Which of 12 crystals that contain sulfur has a band gap of 3.05 eV, within 0.10 eV? The band gap is calculated with PBE0@PBE in GPAW 26.7.0 for one candidate at a time. All structures had first been relaxed with PBE. Listed below is the mean atomic mass of every candidate, which is known in advance.

<table>
<tr><th>candidate</th><th>mean atomic mass (u)</th></tr>
<tr><td>Mg3CdS4 (P3m1)</td><td>39.2</td></tr>
<tr><td>MoSO (half-Heusler)</td><td>48.0</td></tr>
<tr><td>Zn2SeS (P6_3mc)</td><td>60.4</td></tr>
<tr><td>MgCd2Se2S (Imm2)</td><td>73.2</td></tr>
<tr><td>Ca2SeS (P-6m2)</td><td>47.8</td></tr>
<tr><td>Li2S (antifluorite)</td><td>15.3</td></tr>
<tr><td>K3S2O (P3)</td><td>32.9</td></tr>
<tr><td>CsAgH4SO5 (Cm)</td><td>29.7</td></tr>
<tr><td>MgCdS2 (P3m1)</td><td>50.2</td></tr>
<tr><td>NaLiNbSbS6 (R3)</td><td>43.7</td></tr>
<tr><td>PtS (P4_2/mmc)</td><td>113.6</td></tr>
<tr><td>Zn2Cd2Se3S (Fmm2)</td><td>78.1</td></tr>
</table>

For crystals that contain sulfur, earlier results indicate that the band gap is mostly smaller where the mean atomic mass is higher. The search uses this as a guide.

First comes MgCd2Se2S, with a band gap of 2.69 eV.

With the result below the target, Zn2SeS is chosen for its lower mean atomic mass of 60.4 u. It gives 3.12 eV.

The crystal thus meets the target within the tolerance, and the search ended.